The question is which of 10 crystals of space group P4/mmm has a longitudinal speed of sound of 3.6 km/s, within 0.1 km/s. The longitudinal speed of sound was calculated for one candidate at a time, with MACE-MPA-0 in MACE 0.3.16.

The volume per atom of each candidate is known from earlier calculations and is listed below.

```
candidate,volume per atom (Å³)
BaTa2PbO6,14.0
HfIr,17.4
WSnO4,10.8
Al2CoPt,13.2
LaIn2Sn,27.5
Ba2SrRu3O9,13.1
NiWSi2,12.8
Hf3NbO8,10.8
HfVN2,10.5
Sc2AlGaN4,10.5
```

The choice of the next candidate is guided by earlier results for crystals of space group P4/mmm, in which a larger volume per atom mostly coincided with a lower longitudinal speed of sound.

For the first candidate, Sc2AlGaN4, the longitudinal speed of sound comes out as 8.7 km/s.

The value is too high. Moving to a larger volume per atom, the next candidate was LaIn2Sn, with 27.5 Å³, and it gave 3.4 km/s.

Since the result is below the target, I chose a crystal with a smaller volume per atom, namely HfIr (17.4 Å³), which gave 3.6 km/s.

The result agrees with 3.6 km/s, which identifies this crystal as the one sought.